We look for the biaxial strain in the (001) plane that gives Ag2S (Cmcm) a band gap of 1.046 eV, within 0.007 eV. Each run is a PBEsol calculation in ABINIT. Runs were possible at a fixed set of settings only. These were -2.4, -1.6, -0.8 and 0 %.

The first run is at 0 %. It gives 0.967 eV.

The search began at an extreme setting. The result came out too low. Only settings on one side can raise it, so -1.6 % is next. The new value is 1.050 eV. That is within the tolerance, and the search ends.